## Finding the pressure that gives InNi2Sb (Immm) a set change in volume per atom

For InNi2Sb (Immm), the pressure that gives a change in volume per atom of -6.40 %, within 0.20 %, is sought with PET-OMat-S calculations in UPET. The search is limited to runs at 2, 4, 6 and 8 GPa.

At 6 GPa, the result is -4.92 %. The value exceeds the target, and the right direction is not yet clear. At 8 GPa, the result is -6.26 %. The result lies within tolerance, and the search is complete after two runs.